**TaSiC2 (P3m1): finding the biaxial strain in the (0001) plane that gives a wanted volume per atom**

This entry tracks a search for the biaxial strain in the (0001) plane that brings the volume per atom of TaSiC2 (P3m1) to 12.45 Å³, within 0.02 Å³, using PBEsol calculations in VASP. Bear in mind that we can only look at 0, +1, +2 and +3 %, since those are the settings for which runs can be done here.

At 0 %, the starting point, the result is 12.16 Å³.

The value so far is too low. Since stretching a crystal usually gives it more volume, the next setting to try is +1 %, which gives 12.32 Å³.

A straight line through the last two runs reaches the target at about +1.8 %. The nearest available setting is +2 %, which gives 12.46 Å³.

The search is finished: the result lies within the tolerance, reached in three runs.

All runs mentioned so far are collected in the following table, in the order they were carried out.

```
strain (%)  volume per atom (Å³)
0                          12.16
1                          12.32
2                          12.46
```